# The formation energy of crystals that contain zinc: a search for a set value

We look for a formation energy of -1.1729 eV/atom, within 0.0700 eV/atom, among 10 crystals that contain zinc. Each candidate is calculated separately. The method is PBE, the program VASP 6.6.1.

Earlier calculations give the mean nearest-neighbour distance of each candidate. The table below lists them.

```
candidate          mean nearest-neighbour distance (Å)
Zn2Cd4TeS5 (P3m1)                                 2.49
Zn3Hg3P4 (P-43m)                                  2.58
Mn2ZnCdSe4 (Pm)                                   2.54
HfZnIn2O6 (P-6m2)                                 2.07
Mn2ZnPd (P4/mmm)                                  2.66
ZnIn2O4 (spinel)                                  2.10
Zn3Ag3Sn2 (Pmm2)                                  2.83
InGaZnO4 (R3m)                                    2.01
Mn2ZnFeC (P4/mmm)                                 2.07
TiZn2Pd (Heusler)                                 2.68
```

Earlier results for crystals that contain zinc show a pattern. Those with a larger mean nearest-neighbour distance mostly have a higher formation energy. We use this to choose the next candidate. First we calculate Mn2ZnCdSe4. Its formation energy is -0.5197 eV/atom. This is too high. So we pick a crystal with a smaller mean nearest-neighbour distance: ZnIn2O4, with 2.10 Å. It gives -1.5149 eV/atom. The result is too low. A crystal with a larger mean nearest-neighbour distance should help. We choose Zn2Cd4TeS5, at 2.49 Å, and get -0.6150 eV/atom. After three runs, the search stops. The results and the search rule point to a mean nearest-neighbour distance between 2.10 Å and 2.49 Å. None of the remaining candidates lies there. The nearest value came from ZnIn2O4: -1.5149 eV/atom.